Question: which of 9 crystals that contain germanium has an effective electron mass of 0.39 mₑ, within 0.01 mₑ? The effective electron mass is calculated for one candidate at a time, with PBEsol in Quantum ESPRESSO. From previous calculations, the minimum direct gap of each candidate is listed below.

```
candidate   structure  minimum direct gap (eV)
Hf2SiGeO8        Imm2                     2.43
GeC5             P3m1                     2.49
ZrHfGe2O8        C222                     3.10
TiGeO4           Cmmm                     1.25
LaTiAlGeO6      F-43m                     2.67
Li2HgGeO4      C222_1                     1.53
NaLaGe2O6       I-42m                     1.41
Si4GeSnN8          Pm                     2.80
ZrHfGe2O8       P-4m2                     3.26
```

Earlier results for crystals that contain germanium show that those with a larger minimum direct gap mostly have a larger effective electron mass. This guides the choice.

First candidate: Si4GeSnN8, with an effective electron mass of 0.44 mₑ.

To bring the value down, Hf2SiGeO8 is chosen (minimum direct gap 2.43 eV, smaller). Result: 0.41 mₑ.

The result is above target. Next comes Li2HgGeO4, whose minimum direct gap is smaller at 1.53 eV, and it gives 0.38 mₑ.

This is the crystal that was looked for, so the search stops here.